The task is to find, among 12 crystals that contain nitrogen, a crystal whose longitudinal speed of sound lies within 0.1 km/s of 8.9 km/s. Candidates are calculated one after the other with PET-OMat-S in UPET.

The candidates are listed below together with their known mean atomic masses.

| candidate | structure | mean atomic mass (u) |
|---|---|---|
| HfTiN | Pm | 80.1 |
| VMoN2 | P-6m2 | 43.7 |
| YScAlGaN4 | Pm | 35.8 |
| ZrTi5N6 | C2/m | 34.6 |
| HfVN2 | R3m | 64.4 |
| ZrWN | P3m1 | 96.4 |
| Sc2ZrHf5N2 | Amm2 | 110.2 |
| Al2Ga3InN6 | C2/m | 38.5 |
| Ti2NbVCr2N6 | P3m1 | 35.6 |
| Hf5GeN8 | R-3m | 76.9 |
| Zn4Si2GeSnN8 | P1 | 38.8 |
| ZrHfTiN3 | I4mm | 59.9 |

Since earlier results for crystals that contain nitrogen show that those with a higher mean atomic mass mostly have a lower longitudinal speed of sound, the mean atomic mass of each candidate offered a guide to where its longitudinal speed of sound would lie.

1. ZrWN is calculated first. Its longitudinal speed of sound is 5.5 km/s.
2. The result lies below the target. The next candidate therefore has a lower mean atomic mass: ZrTi5N6, at 34.6 u, which gives 8.9 km/s.

The target of 8.9 km/s is met by ZrTi5N6, with 8.9 km/s, after two runs.